# Screening of titanium vacancies for a given defect formation energy

The question is which of 11 titanium vacancies has a defect formation energy of 4.4 eV, within 0.3 eV. The defect formation energy is calculated for one candidate at a time with PBE in VASP.

Values of the outward shift of the neighbours from earlier calculations are available for all candidates and are collected below.

```json
[
  {"candidate": "TiVO4", "crystal structure": "Cmmm", "defect": "Ti vacancy, cell of 23 atoms", "mean outward shift of neighbours (Å)": 0.19},
  {"candidate": "Ti3VO8", "crystal structure": "Pm", "defect": "Ti vacancy (site 1 of 3), cell of 23 atoms", "mean outward shift of neighbours (Å)": 0.31},
  {"candidate": "TiIrO4", "crystal structure": "I-4m2", "defect": "Ti vacancy, cell of 29 atoms", "mean outward shift of neighbours (Å)": 0.21},
  {"candidate": "Ti3Al2Mo3C4", "crystal structure": "P3m1", "defect": "Ti vacancy (site 2 of 3), cell of 47 atoms", "mean outward shift of neighbours (Å)": -0.01},
  {"candidate": "Ti4AlInN2", "crystal structure": "P-6m2", "defect": "Ti vacancy (site 1 of 2), cell of 31 atoms", "mean outward shift of neighbours (Å)": 0.08},
  {"candidate": "NaTiO2", "crystal structure": "R-3m", "defect": "Ti vacancy, cell of 27 atoms", "mean outward shift of neighbours (Å)": 0.19},
  {"candidate": "HfTi6N7", "crystal structure": "C2/m", "defect": "Ti vacancy (site 2 of 3), cell of 27 atoms", "mean outward shift of neighbours (Å)": 0.08},
  {"candidate": "TiNbCo4", "crystal structure": "F-43m", "defect": "Ti vacancy, cell of 23 atoms", "mean outward shift of neighbours (Å)": -0.04},
  {"candidate": "TiAlCu", "crystal structure": "P3m1", "defect": "Ti vacancy, cell of 26 atoms", "mean outward shift of neighbours (Å)": 0.00},
  {"candidate": "ScTiN2", "crystal structure": "Pmmn", "defect": "Ti vacancy, cell of 31 atoms", "mean outward shift of neighbours (Å)": 0.11},
  {"candidate": "TiSiC2", "crystal structure": "P3m1", "defect": "Ti vacancy (site 2 of 4), cell of 47 atoms", "mean outward shift of neighbours (Å)": 0.19}
]
```

Among titanium vacancies, earlier results indicate that a larger outward shift of the neighbours mostly goes with a higher defect formation energy. The search uses this as a guide.

For the Ti vacancy in TiIrO4, the first candidate, the result is 8.3 eV.

Because the result lies above the target, the choice falls on a crystal with a smaller outward shift of the neighbours, namely the Ti vacancy in Ti4AlInN2 (0.08 Å). The calculated value is 3.4 eV.

The straight line defined by the two most recent results reaches the target at an outward shift of the neighbours near 0.11 Å. Accordingly, the Ti vacancy in ScTiN2 is calculated next, its outward shift of the neighbours of 0.11 Å being the closest among those left. The result is 4.4 eV.

With this result inside the tolerance, the search identifies this crystal as the one sought.